## Search for the biaxial strain in the (001) plane that gives TiCd (P4/nmm) a target basal-plane product of resistivity and mean free path

The biaxial strain in the (001) plane is to be found at which TiCd (P4/nmm) has a basal-plane product of resistivity and mean free path of 13.82 ×10⁻¹⁶ Ω m², within 0.01 ×10⁻¹⁶ Ω m². Calculations are done with PBEsol in the unnamed code. The available settings are limited to 0, +1, +2 and +3 %.

First, 0 % is tried, giving 12.80 ×10⁻¹⁶ Ω m².

The result from the first run, made at one end of the settings, is too low. The search is thus confined to one side, and +2 % follows. The value obtained is 13.81 ×10⁻¹⁶ Ω m². This is within the tolerance of the target, and the search ends.